Candidates from crystals that contain arsenic with a required band gap

This search goes through 8 crystals that contain arsenic to find one with a band gap of 0.524 eV within 0.020 eV. The calculations use optB86b-vdW in VASP 6.6.1, one crystal at a time. The crystal structures used here had been relaxed beforehand with r2SCAN. The following table lists the candidates together with their known mean atomic mass.

```
candidate              mean atomic mass (u)
GeAs2Te2S2 (I-4m2)                     77.4
Zn2Sn2AsP3 (C2)                        67.0
Ta3As5 (Pmmm)                         114.7
AlGa2SbAs2 (Imm2)                      73.0
CdSnAs2 (I-42d)                        95.2
Ga3In3Sb2As2P2 (Pmm2)                  84.1
Ga3AlAs4 (R3m)                         67.0
AlGa2As3 (P3m1)                        65.2
```

The choice of candidates is guided by earlier results for crystals that contain arsenic, in which a higher mean atomic mass mostly came with a smaller band gap. The search begins with GeAs2Te2S2. Its calculated band gap is 0.000 eV. Since the value is too low, the next candidate is AlGa2As3, with a lower mean atomic mass of 65.2 u. Its result is 0.714 eV. The result lies above the target. We therefore move to a higher mean atomic mass and calculate AlGa2SbAs2 (73.0 u), which yields 0.381 eV. The result lies below the target. We therefore move to a lower mean atomic mass and calculate Zn2Sn2AsP3 (67.0 u), which yields 0.525 eV. It matches the target of 0.524 eV within the tolerance, and the search stops after four runs.